## Locating a specified density among crystals of two elements

Which of 12 crystals of two elements has a density of 3.5 g/cm³ within 0.4 g/cm³? Candidates are calculated one at a time with PBEsol in VASP. The candidates and their known mean atomic mass values are as follows.

```
candidate    structure  mean atomic mass (u)
Si3P4            I-43d                  29.7
NiRu7            Im-3m                  95.8
Cu7Ir           P4/mmm                  79.6
SnS           P4_2/mmc                  75.4
ZrAl2      cubic Laves                  48.4
FeCo            P4/nmm                  57.4
HgSi4             Fmmm                  62.6
TiO2            P2_1/c                  26.6
AgCl          I4_1/amd                  71.7
ZrHf5            P-6m2                 163.9
Si2Ge               Cm                  42.9
BaAu5           P6/mmm                 187.0
```

For crystals of two elements, earlier results show that those with a higher mean atomic mass mostly have a higher density. The next candidate is chosen on this basis.

The search starts with Si3P4, which gives 2.7 g/cm³. To raise the value, a crystal with a higher mean atomic mass is taken: Si2Ge, at 42.9 u. Its result is 3.4 g/cm³. This crystal satisfies the requirement, so no further candidates are checked. Total: two runs.